We seek, among 10 crystals of space group R3m that contain oxygen, one with an effective electron mass of 0.259 mₑ (tolerance 0.040 mₑ). Candidates are calculated one by one with PBEsol in Quantum ESPRESSO. The candidates and their band gaps, as found in earlier calculations, are given in the table.

```
candidate    band gap (eV)
HfTiPb2O6            2.571
ScAlBi2O6            2.545
CsRbBr2O6            3.790
CaHfO2F2             4.703
ZnGaTlO4             0.419
Na2Li2SeO            1.620
NaLiNb2O6            2.528
MgAlGa3CdO8          2.532
TiSnPb2O6            2.579
MgZn3SiSnO8          1.589
```

Among crystals of space group R3m that contain oxygen, a larger band gap has mostly gone with a larger effective electron mass in earlier results, and we use this to choose. First, CsRbBr2O6: 0.824 mₑ. The result is too high, so a crystal with a smaller band gap comes next: NaLiNb2O6, with a band gap of 2.528 eV. It gives 0.757 mₑ. Since the value exceeds the target, we choose a smaller band gap: MgZn3SiSnO8 (1.589 eV), which gives 0.259 mₑ. This crystal therefore meets the requirement, which ends the search.